This entry records the search for a crystal, among 10 crystals that contain sulfur, with a band gap of 2.8 eV, within 0.1 eV. The band gap is calculated with PBE in GPAW, one candidate at a time. All structures used here were previously relaxed with r2SCAN.

The following table lists the candidates together with their mean atomic mass, which is already known.

| candidate | mean atomic mass (u) |
|---|---|
| Zn3Cd2HgS6 (P3m1) | 67.8 |
| MgCd2HgS4 (P3m1) | 72.2 |
| MgS (rock salt) | 28.2 |
| Bi2Sb2Te4SeS (Cm) | 128.3 |
| Ga2HgS4 (Aem2) | 66.9 |
| Ba4Se3S5 (P1) | 78.9 |
| Zn3Be2HgS6 (P3m1) | 50.6 |
| Pb2TeS (R-3m) | 143.5 |
| Tl3AsSeS2 (Cm) | 118.7 |
| InCdS2Cl (P2/m) | 65.4 |

Previous results for crystals that contain sulfur suggest that the band gap is mostly smaller when the mean atomic mass is higher, and the candidates are chosen accordingly. The initial calculation, for Pb2TeS, returns 0.6 eV. Too low. The search turns to MgS, whose mean atomic mass of 28.2 u is lower, and finds 2.8 eV. This is close enough to the target of 2.8 eV, and the search concludes with this crystal after two runs.